Tuning the lattice parameter c of Co3MoSi3Ge (R3) by pressure

This section searches for the pressure that brings the lattice parameter c of Co3MoSi3Ge (R3) to 8.21 Å, within 0.01 Å. All runs use PBE in VASP. For this question, the available settings are 0, 2, 4 and 6 GPa, and we cannot compute any values in between.

The first run, at 0 GPa, gives 8.24 Å. The current value is too high, and pressure usually shortens the lattice parameters. The next setting is therefore 4 GPa. It returns 8.19 Å.

A linear estimate from the last two points puts the target at about 2.4 GPa. The closest setting available is 2 GPa, and it yields 8.21 Å. We reach the target at 2 GPa, with a result of 8.21 Å, after three runs.

To keep track of the steps, the table below sets out every run in the order in which it happens.

| pressure (GPa) | c (Å) |
|---|---|
| 0 | 8.24 |
| 4 | 8.19 |
| 2 | 8.21 |